We look for the share of Al replaced by Pb at which Al4AsP3 (Amm2) has a lattice parameter a of 3.9342 Å, within 0.0030 Å. The runs use PBE+D3 in CP2K 2026.2. The set of settings for which results can be obtained is limited to 0, 6.25, 12.5 and 25 %.

A first calculation at 12.5 % returns 3.9675 Å.

Since the value exceeds the target and one run gives no direction, the next run is at 25 %. The result is 3.9707 Å.

The last step went the wrong way, so the next run is at 6.25 %, on the other side. It gives 3.9337 Å.

The deviation from the target 3.9342 Å is within the tolerance. The search ends here.

Interpolation between the runs gives about 6.34 % for exactly 3.9342 Å.